The task is to identify which of 12 films that contain magnesium has a surface energy within 0.040 J/m² of 0.677 J/m², calculating the surface energy with PBEsol in VASP for one candidate at a time. Values of mean nearest-neighbour distance from earlier calculations are available for all candidates and are shown in the following table.

```json
[
  {"candidate": "MgF2(110)", "crystal structure": "rutile", "film": "13.1 Å", "mean nearest-neighbour distance (Å)": 1.95},
  {"candidate": "MgSe(11-20)", "crystal structure": "wurtzite", "film": "8.4 Å", "mean nearest-neighbour distance (Å)": 2.52},
  {"candidate": "MgZnHgTe3(11-20)", "crystal structure": "P3m1", "film": "9.0 Å", "mean nearest-neighbour distance (Å)": 2.68},
  {"candidate": "MgAlInO4(11-20)", "crystal structure": "R3m", "film": "6.6 Å", "mean nearest-neighbour distance (Å)": 1.91},
  {"candidate": "SrCaMg4(10-10)", "crystal structure": "P6_3mc", "film": "16.5 Å", "mean nearest-neighbour distance (Å)": 3.27},
  {"candidate": "MgSnSb2(11-20)", "crystal structure": "R3m", "film": "9.3 Å", "mean nearest-neighbour distance (Å)": 2.77},
  {"candidate": "Mg3Zn2HgO6(100)", "crystal structure": "C2", "film": "14.7 Å", "mean nearest-neighbour distance (Å)": 1.96},
  {"candidate": "MgGeAs2(110)", "crystal structure": "I-42d", "film": "6.3 Å", "mean nearest-neighbour distance (Å)": 2.45},
  {"candidate": "MgTi2O5(001)", "crystal structure": "Cmcm", "film": "15.0 Å", "mean nearest-neighbour distance (Å)": 1.86},
  {"candidate": "Mg4ZnO5(110)", "crystal structure": "I4/m", "film": "4.7 Å", "mean nearest-neighbour distance (Å)": 2.00},
  {"candidate": "MgZn5O6(100)", "crystal structure": "C2", "film": "14.5 Å", "mean nearest-neighbour distance (Å)": 1.94},
  {"candidate": "MgCd2O3(11-20)", "crystal structure": "P3m1", "film": "5.1 Å", "mean nearest-neighbour distance (Å)": 2.01}
]
```

Earlier results show a trend for films that contain magnesium. Those whose mean nearest-neighbour distance is larger mostly have a lower surface energy, and this guides the selection. For Mg4ZnO5(110), the first candidate, the surface energy comes out at 1.840 J/m². Too high. Next is MgSnSb2(11-20), whose mean nearest-neighbour distance is larger at 2.77 Å. Result: 0.415 J/m². Joining the last two results by a straight line gives a mean nearest-neighbour distance of roughly 2.63 Å. Among those left, MgZnHgTe3(11-20) is nearest at 2.68 Å. It yields 0.251 J/m². For MgZnHgTe3(11-20), the rule of thumb fails: the result moved away from the target. The mean nearest-neighbour distance alone does not settle the matter, so the search goes on. Since the value is below the target, the next candidate has a smaller mean nearest-neighbour distance: MgCd2O3(11-20) at 2.01 Å, giving 0.929 J/m². To bring the value down, MgGeAs2(110) is chosen for its larger mean nearest-neighbour distance of 2.45 Å. It yields 0.660 J/m². This crystal fits the requirement within the tolerance, which completes the search after five runs.